## Searching among indium-doped crystals that contain aluminium for a crystal with a chosen substitution energy

The aim is to find which of 8 indium-doped crystals that contain aluminium has a substitution energy of 0.70 eV, within 0.06 eV, calculating one candidate at a time with PBEsol in the unnamed code. From earlier calculations, distance to the site's neighbours is already known for each candidate:

```
candidate  crystal structure                                                              defect  mean distance to neighbours (Å)
AlCo               CsCl type                                          In-doped, cell of 32 atoms                            2.520
Al3Rh2Ru              P4/mmm                                          In-doped, cell of 24 atoms                            2.646
ScZnAlO4                 R3m  In-doped, −3% biaxial strain in the (0001) plane, cell of 28 atoms                            2.105
Ti3AlC                 Pm-3m                                          In-doped, cell of 35 atoms                            2.977
Al                       hcp                                          In-doped, cell of 48 atoms                            2.921
TiNbAl6                 C2/m                                          In-doped, cell of 24 atoms                            2.867
Al3GaP2N2               P3m1                                          In-doped, cell of 32 atoms                            2.205
Al2Ru                   Fddd                                          In-doped, cell of 48 atoms                            2.713
```

Guiding the choice is a rule from earlier results for indium-doped crystals that contain aluminium: as distance to the site's neighbours rises, substitution energy mostly falls. Starting with In-doped Al3Rh2Ru, the calculation gives 1.86 eV. Too high. Next is In-doped Ti3AlC, whose distance to the site's neighbours of 2.977 Å is larger, with a result of 0.04 eV. Joining the last two results by a straight line gives a distance to the site's neighbours of about 2.857 Å. In-doped TiNbAl6, with 2.867 Å, is nearest among those left and yields 0.69 eV. This crystal is the one that was looked for, and the search ends here.